Among 13 crystals that contain tungsten, the search is for a crystal with a maximum zone-centre phonon frequency without LO shift of 353 cm⁻¹, allowing 20 cm⁻¹. Each candidate's maximum zone-centre phonon frequency without LO shift is computed in turn with SevenNet-l3i5 in SevenNet. Previous calculations have established the mean nearest-neighbour distance of all the candidates, which are summarised in the table below.

| candidate | structure | mean nearest-neighbour distance (Å) |
|---|---|---|
| LiWO3 | R-3c | 1.995 |
| HfWCN | P3m1 | 2.196 |
| IrWO5 | Amm2 | 1.907 |
| BaNiWSnO6 | F-43m | 2.151 |
| TiAlCo8W2 | P3m1 | 2.437 |
| Al10WMo | P312 | 2.749 |
| FeWMoB2 | Cmmm | 2.134 |
| WAsO5 | Pnma | 1.758 |
| WSiO5 | I4mm | 1.737 |
| WMo3Si8 | Immm | 2.606 |
| ZrW2Si2 | I4/mmm | 2.570 |
| Co3WSi4 | R3 | 2.339 |
| VWCN | P3m1 | 2.126 |

For crystals that contain tungsten, earlier work suggests a general tendency: where the mean nearest-neighbour distance is larger, the maximum zone-centre phonon frequency without LO shift is mostly lower. The search makes use of this. The search starts with WMo3Si8, which gives 474 cm⁻¹. Since the value is too high, the next candidate should have a larger mean nearest-neighbour distance. Al10WMo, with 2.749 Å, gives 339 cm⁻¹. This crystal is therefore the one sought, and the search ends here.